Finding a wanted volume per atom among crystals of space group Pm-3m

The aim is to find, among 8 crystals of space group Pm-3m, a crystal whose volume per atom is 32.9 Å³ within 0.9 Å³. We use PBEsol in VASP 6.6.1 and calculate one candidate at a time. Below, each candidate is shown with its mean atomic mass, which is known beforehand.

```
candidate,mean atomic mass (u)
Br,79.90
Hg,200.59
InGe3C,68.94
Mg,24.30
Yb,173.05
Li3ClO,14.45
Li3HSe,20.16
B,10.81
```

The choice is guided by a trend seen in earlier results for crystals of space group Pm-3m: a higher mean atomic mass mostly means a larger volume per atom.

The first candidate is InGe3C, and its volume per atom comes out as 17.1 Å³. Since the value is too low, we move to Yb, which has a higher mean atomic mass (173.05 u). The result is 33.9 Å³. We need a lower value, so we choose Br with its lower mean atomic mass of 79.90 u. It gives 28.9 Å³. The search ends here without a match. Going by the results so far and the rule that guided the search, the crystal we want should have a mean atomic mass between 79.90 u and 173.05 u, but none of the candidates we have not yet tried falls in that range. The closest result was that of Yb, at 33.9 Å³.